PET-OMAD-S calculations in UPET 0.3.1 are used to find at which biaxial strain in the (001) plane the volume per atom of MgGeN2 (Pna2_1) equals 11.74 Å³, within 0.02 Å³. Calculations can be carried out only at the following settings: -2.25, -1.5, -0.75 and 0 %.

A first run at 0 % yields 11.79 Å³. At this stage the value is too high. Given that stretching a crystal usually gives it more volume, -0.75 % is the setting to try next, and it gives 11.67 Å³. Between the neighbouring settings -0.75 % and 0 % lies the target of 11.74 Å³, but neither result is within the tolerance. The nearest result belongs to 0 %, at 11.79 Å³. Interpolating linearly between the two gives about -0.31 % as the point where the target would be reached.